### Screening crystals of three elements for a chosen density

Which of 13 crystals of three elements has a density of 4.39 g/cm³, within 0.20 g/cm³? The search answers this by calculating one candidate at a time with PET-OMat-S in UPET 0.3.1. Each candidate appears below with its known mean atomic mass.

```
candidate  structure  mean atomic mass (u)
TiMo2Si6        C222                 45.36
NaAg3I4        P-43m                106.78
Al3CuIr         P3m1                 67.34
Co3Ni2Pd2        R3m                 72.43
Zn3Se2S         P3m1                 64.36
Co3PdSi8        C2/m                 42.32
HfNb4C3     P6_3/mmc                 73.27
Mn2FeSn      Heusler                 71.11
AlGa4As5          Cm                 68.05
Al2MoB2         Imm2                 34.31
TaCu3S4        P-43m                 62.48
LiCu2F5         Cmcm                 28.63
Ni2CuMo        P-6m2                 69.22
```

Within crystals of three elements, the density is mostly higher where the mean atomic mass is higher. This rule from earlier results directs the search.

The first candidate is HfNb4C3. Its density comes out as 8.74 g/cm³. This is above the target. The next crystal is Al2MoB2, whose mean atomic mass of 34.31 u is lower. It gives 4.51 g/cm³. The tolerance is met. The search ends after two runs.